The question here is at which pressure the Fermi velocity of Mo (bcc) reaches 8.17 ×10⁵ m/s, within 0.01 ×10⁵ m/s, and we answer it with WC calculations in FLEUR. The crystal structures were relaxed beforehand with PBEsol, and these calculations start from those structures. We're limited here, because the only settings available for a run are 0, 2.5, 5, 7.5 and 10 GPa.

Beginning at 0 GPa, the result is 7.98 ×10⁵ m/s. An extreme setting was tried first, and its value is too low. The search therefore moves to the remaining side, starting with 2.5 GPa, which yields 8.04 ×10⁵ m/s. From the last two runs, a straight line suggests about 7.9 GPa. So 7.5 GPa is next, being the nearest we have, and it comes out at 8.17 ×10⁵ m/s. So we have hit the target of 8.17 ×10⁵ m/s within the tolerance, and it took three runs in total.